Calculations with PBEsol in VASP were run to find the share of Si replaced by C that brought the density of Si (diamond) to 2.556 g/cm³ within 0.060 g/cm³. Only the settings 0, 12.5, 62.5, 87.5 and 100 % were available for runs.

Run one was done at 87.5 % and gave 3.417 g/cm³. The first value was above the target. A probe at 62.5 % was made next and yielded 3.280 g/cm³. The change was in the right direction but too small. A run further on, at 12.5 %, gave 2.519 g/cm³. That value lay within the tolerance, and the search was closed. Interpolated between the runs, exactly 2.556 g/cm³ would have been reached at about 14.9 %.